The aim here is to find the biaxial strain in the (010) plane at which AlGa4In3As8 (Pm) attains a density of 4.93 g/cm³, to within 0.01 g/cm³. The answer comes from calculations with PET-OMat-S, run in UPET 0.3.1. Within this study, a crystal can be computed at -1, 0, +1 and +2 % only.

The first run, at 0 %, gives 5.00 g/cm³. It is well established that stretching a crystal usually lowers its density. As the current result was too high, the setting +1 % was the sensible next choice, and it returned 4.93 g/cm³. The result falls within the tolerance, which concludes the search.